Finding the biaxial strain in the (001) plane at which AlIn2Cu3O6 (C2/m) reaches a target density

This section asks which biaxial strain in the (001) plane gives AlIn2Cu3O6 (C2/m) a density of 5.667 g/cm³, within 0.008 g/cm³, and answers it with SevenNet-0 calculations in SevenNet 0.13.0. Calculations can be done at 0, +1, +2 and +3 % and at no other setting.

The first value, obtained at +1 %, is 5.762 g/cm³.

It is known that stretching a crystal usually lowers its density. With the current value too high, the search continues at +2 %, which yields 5.711 g/cm³.

The last two runs, joined by a straight line, point to about +2.9 %. At +3 %, the nearest setting available, the result is 5.662 g/cm³.

This is within the tolerance, and the search ends.

The following table gives each of these runs in order of execution.

| strain (%) | density (g/cm³) |
|---|---|
| 1 | 5.762 |
| 2 | 5.711 |
| 3 | 5.662 |